I wanted to find the biaxial strain in the (001) plane at which W2Se3S (P2/m) has a mean nearest-neighbour distance of 2.4640 Å (tolerance 0.0009 Å), so I ran GPAW 26.7.0 with PBE+D3(BJ) at several settings. Runs are possible only at -1, 0, +1 and +2 %.

I began with 0 %, which gave 2.4694 Å. The value so far was too high. Since stretching a crystal usually moves its atoms apart, I knew which side to go to, and the next run at −1 % gave 2.4636 Å.

That falls within the tolerance, so I did not need further runs. It took two runs in all. Interpolating between the runs, exactly 2.4640 Å would be reached at about −0.93 %.